We look for a crystal among 9 point defects in crystals that contain ruthenium with a maximum gap near the Fermi level of 0.36 eV. A deviation of up to 0.03 eV is accepted. Each candidate is calculated separately with the unnamed code at the PBEsol level. Earlier calculations give the change in volume per atom of each candidate. The table below lists them.

| candidate | crystal structure | defect | change in volume (%) |
|---|---|---|---|
| Ba2LaRuO6 | R-3 | Cl-doped, cell of 30 atoms | 3.180 |
| RuSi | P2_13 | Os-doped, cell of 32 atoms | 0.243 |
| LaSc2RuO6 | R3 | 25% Zr | 2.700 |
| RuTeSe | Pmn2_1 | As-doped, cell of 24 atoms | −0.127 |
| RuPSe | P2_1/c | 8.33% Te | 2.223 |
| RuP4 | P-1 | Co-doped, cell of 30 atoms | −1.130 |
| Al2Ru | Fddd | 6.25% Si | −0.437 |
| RuP3 | P-1 | Sn-doped, cell of 48 atoms | 1.632 |
| RuS2 | Pa-3 | Se-doped, cell of 48 atoms | 0.615 |

Earlier results for point defects in crystals that contain ruthenium show a trend. Those with a larger change in volume per atom mostly have a larger maximum gap near the Fermi level. We use this to guide the choice. We start with LaSc2RuO6 with 25% Zr. The result is 1.48 eV. Above target. The next choice is Co-doped RuP4, with a smaller change in volume per atom of −1.130 %. Its result is 0.34 eV. This crystal matches the target within the tolerance. The search is done.